The task is to find, among 11 crystals of space group Amm2, a crystal with an effective hole mass of 0.301 mₑ, to within 0.060 mₑ. Each candidate is calculated separately with r2SCAN in VASP.

Earlier calculations give the band gap for every candidate. These values are collected in the following table.

```
candidate      band gap (eV)
KScHf2O6               3.919
BaCaTi2O6              2.497
B8SbAsP6               1.220
ZrSiSn2O6              2.388
PbZrO3                 3.092
ScTaPb2O6              3.317
Li8GeSnO8              3.938
Zr2TiPb3O9             3.018
ZrTiGe2O6              2.701
Al2Ga2SbAs3            0.477
Na3Ta2NbB2O12          2.837
```

Among crystals of space group Amm2, a larger band gap has mostly gone with a larger effective hole mass in earlier results. The search uses this to choose candidates.

1. For ZrTiGe2O6, the first candidate, the calculation gives 0.776 mₑ.
2. Since the value is above the target, the next choice is ZrSiSn2O6, whose band gap is smaller at 2.388 eV. The result is 0.480 mₑ.
3. The value is too high. B8SbAsP6, with a smaller band gap of 1.220 eV, comes next and gives 0.266 mₑ.

This is the crystal the search was looking for.